To find a crystal with a minimum direct gap of 1.362 eV (tolerance 0.070 eV) among 12 crystals of three elements, we calculated candidates individually with SCAN in VASP. Prior to these calculations, all structures were relaxed with r2SCAN+rVV10.

The table below lists the known mean atomic mass of each candidate.

| candidate | mean atomic mass (u) |
|---|---|
| ZrHfSe4 (P2/m) | 97.6 |
| W3Te4Se2 (P3m1) | 135.5 |
| GaBN2 (P-6m2) | 27.1 |
| AlSiTe3 (P-31m) | 87.6 |
| Ge2TeSe (Pmn2_1) | 88.0 |
| Ge4TeSe3 (Pm) | 81.9 |
| GePbSe2 (P4mm) | 109.4 |
| ZnMoO4 (I4_1/a) | 37.6 |
| PtSnS4 (P2/m) | 73.7 |
| HfPtS4 (P-3m1) | 83.6 |
| HfSnS4 (P2/m) | 70.9 |
| PdGeTe3 (C2/m) | 112.4 |

Guided by earlier results for crystals of three elements, candidates were chosen on the basis that a higher mean atomic mass mostly goes with a smaller minimum direct gap among them. For Ge2TeSe, the first candidate, the calculated minimum direct gap is 0.723 eV. The result falls short of the target. Moving to a lower mean atomic mass, we calculated HfSnS4 (70.9 u) and obtained 1.094 eV. With the value below the target, we turned to ZnMoO4, whose mean atomic mass is lower at 37.6 u, giving 2.127 eV. With the results in hand and the search rule applied, the wanted crystal is expected to have a mean atomic mass between 37.6 u and 70.9 u. Among the candidates not yet tried, none lies in that range, and the search therefore ends here. The closest value was found for HfSnS4, namely 1.094 eV.